I searched for the biaxial strain in the (0001) plane that gives ZnS (wurtzite) a mean nearest-neighbour distance of 2.345 Å, accepting a deviation of 0.001 Å. All runs used PBE with GPAW. Please keep in mind that only -2.4, -1.6, -0.8 and 0 % can be computed. Intermediate settings are not accessible.

At 0 %, the calculation gives 2.355 Å. Because stretching a crystal usually moves its atoms apart, and the current value is too high, the appropriate next step is -1.6 %. The run there gives 2.335 Å.

A straight line through the last two runs reaches the target at about -0.80 %. The nearest available setting is -0.8 %, which gave 2.345 Å. This meets the target within the tolerance. The search is complete after three runs.